The question is this. At which biaxial strain in the (001) plane does the density of BaO (rock salt) reach 6.145 g/cm³, within 0.020 g/cm³? We answer it with calculations using PBEsol in the unnamed code. Runs can only be made at -2.4, -1.2, 0, +1.2 and +2.4 %.

At -1.2 %, the starting point, the value comes out as 6.249 g/cm³. Here the result is too high. Since stretching a crystal usually lowers its density, we can tell where to look rather than guess. The next run uses +1.2 %, and it yields 6.061 g/cm³. Following the straight line through the last two runs leads to about +0.1 %. So the next run is at 0 %, which yields 6.155 g/cm³. This is within the tolerance of the target, so the search ends after three runs.